What biaxial strain in the (11-20) plane brings MoSe2 (P6_3/mmc) to the wanted refractive index at 589 nm

The task is to find the biaxial strain in the (11-20) plane at which MoSe2 (P6_3/mmc) has a refractive index at 589 nm of 4.177, to within 0.020. The refractive index at 589 nm is calculated with HSE06+D3 in VASP. The available settings are 0, +0.8, +1.6 and +2.4 %, and no other values can be run.

We start at 0 %. The result is 4.281. Next comes +1.6 %, which gives 4.027. It is chosen because the first run, made at the extreme setting, gave a value that was too high, so only settings on the opposite side are left to try. A linear estimate based on the last two runs gives about +0.66 %. Running at the nearest setting, +0.8 %, yields 4.178. That result is close enough to 4.177, and the search stops after three runs.